### Finding a wanted electron affinity among films that contain silicon

The search covers 16 films that contain silicon. The goal is an electron affinity of 2.393 eV within 0.100 eV, calculated for each candidate in turn with LAK in VASP 6.6.1. You start from structures that were already relaxed with PBE. We start from known values. The next table gives the band gap of each candidate from earlier work.

```json
[
  {"candidate": "TiSiC2(11-20)", "crystal structure": "R3m", "film": "9.6 Å", "band gap (eV)": 1.04},
  {"candidate": "SiGe(110)", "crystal structure": "zinc blende", "film": "9.9 Å, H-capped", "band gap (eV)": 1.69},
  {"candidate": "LiSi2N3(110)", "crystal structure": "Cmc2_1", "film": "13.8 Å", "band gap (eV)": 4.33},
  {"candidate": "SiC(110)", "crystal structure": "zinc blende", "film": "20.1 Å, H-capped", "band gap (eV)": 2.37},
  {"candidate": "SiGe2Sn(11-20)", "crystal structure": "R3m", "film": "4.2 Å, H-capped", "band gap (eV)": 2.29},
  {"candidate": "SiGeO4(010)", "crystal structure": "Cmmm", "film": "6.2 Å", "band gap (eV)": 3.05},
  {"candidate": "MgSiN2(100)", "crystal structure": "Pna2_1", "film": "13.3 Å", "band gap (eV)": 2.59},
  {"candidate": "Y2Si3N4O3(100)", "crystal structure": "P-42_1m", "film": "11.5 Å", "band gap (eV)": 2.06},
  {"candidate": "SiO2(100)", "crystal structure": "P4_32_12", "film": "7.6 Å", "band gap (eV)": 6.40},
  {"candidate": "MgSiO3(100)", "crystal structure": "C2/m", "film": "12.6 Å", "band gap (eV)": 5.31},
  {"candidate": "Si2GeN4(010)", "crystal structure": "P2_1/m", "film": "7.5 Å", "band gap (eV)": 1.33},
  {"candidate": "Mg2TiSiO6(0001)", "crystal structure": "–", "film": "9 Å, Si at the surface", "band gap (eV)": 4.01},
  {"candidate": "Si3N4(0001)", "crystal structure": "P6_3/m", "film": "7.3 Å", "band gap (eV)": 2.41},
  {"candidate": "Y2Si2O7(110)", "crystal structure": "–", "film": "11 Å, O at the surface", "band gap (eV)": 4.61},
  {"candidate": "Y2Si2SeO6(110)", "crystal structure": "–", "film": "11 Å, Se at the surface", "band gap (eV)": 4.37},
  {"candidate": "HfSiTe4(110)", "crystal structure": "Cmc2_1", "film": "11.4 Å", "band gap (eV)": 0.67}
]
```

Among films that contain silicon, those with a larger band gap mostly have a smaller electron affinity in earlier results, and this guides our choice.

The first candidate is Si3N4(0001), and its electron affinity comes out as 3.603 eV.

To bring the value down, you take Y2Si2SeO6(110), with a larger band gap (4.37 eV), and obtain 2.454 eV.

That matches the target of 2.393 eV, and the search ends after two runs.